At which pressure does the maximum zone-centre phonon frequency without LO shift of ScInAsCl (R3m) reach 363.8 cm⁻¹, within 2.0 cm⁻¹? To answer this, we ran rev-vdW-DF2 calculations in CP2K. We only have calculations at 0, 2, 4 and 8 GPa, so those are the settings to choose from.

Starting at 8 GPa, we get 407.8 cm⁻¹.
An extreme setting was tried first. The value there is too high. Only one direction is left open. Setting 4 GPa is run next. It yields 388.0 cm⁻¹.
Going by a straight line through the last two runs, the target should be at about -0.9 GPa. Running at the nearest setting, 0 GPa, gives 364.1 cm⁻¹.
That result is within the tolerance, which ends the search.